This search looks for the strain along [001] under uniaxial stress at which the maximum zone-centre phonon frequency without LO shift of SnP (rock salt) comes to 147.7 cm⁻¹, to within 2.0 cm⁻¹. PBEsol calculations, run in VASP. The grid of settings is fixed at 0, +1.5, +3 and +4.5 %, so every run has to use one of these.

Starting at 0 %: 136.2 cm⁻¹.

Run one sat at the edge of the available settings and came out too low. With one side left to search, +3 % is next. Result: 158.5 cm⁻¹.

Straight-line estimate: +1.5 %. Next run at +1.5 %, the nearest available, returns 149.1 cm⁻¹.

This is within tolerance of the target, so the search ends.

The table gives all runs described here, in chronological order.

| strain (%) | max. phonon at Γ, no LO shift (cm⁻¹) |
|---|---|
| 0 | 136.2 |
| 3 | 158.5 |
| 1.5 | 149.1 |